## Finding the strain along [100] under uniaxial stress that gives WMoN2 (Pmm2) the wanted volume per atom

Goal: find the strain along [100] under uniaxial stress at which the volume per atom of WMoN2 (Pmm2) reaches 10.09 Å³, within 0.01 Å³. Calculations with r2SCAN in VASP answer this. Runs are possible only at -2, -1, 0, +1 and +2 %.

The first run, at +2 %, gives 10.30 Å³. Current result too high, and stretching a crystal usually gives it more volume, so the search moves to +1 %. Result: 10.25 Å³. By a straight line through the last two points, the target lies at about -2.2 %. The run at -2 %, the closest setting available, gives 10.08 Å³. This is within the tolerance, so the search ends.